For In3Sb2As (P3m1), the biaxial strain in the (0001) plane is sought at which the volume per atom equals 32.70 Å³ to within 0.03 Å³. The runs were made in VASP with PBEsol. Only the settings 0, +0.5, +1 and +1.5 % are available for the runs.

A first run was made at 0 %, giving 32.49 Å³. The value obtained so far is too low. Since stretching a crystal usually gives it more volume, the next run is made with +0.5 %, which gives 32.72 Å³. The result lies within the tolerance of the target, and no further runs are made. In total, two runs were required.